The share of Se replaced by Te is sought at which the formation energy of Zn2CdSe3 (P3m1) comes to −0.5833 eV/atom, within 0.0100 eV/atom. The formation energy is calculated with PBE in GPAW 26.7.0. The admissible settings are 0, 33.3, 66.7 and 100 %, and no others.

The first run is at 100 % and gives −0.4510 eV/atom.

Since the first run already sat at an end of the range and came out too high, every remaining candidate lies on one side of it. Next: 33.3 %. Result: −0.5813 eV/atom.

This is within the tolerance, and the search ends.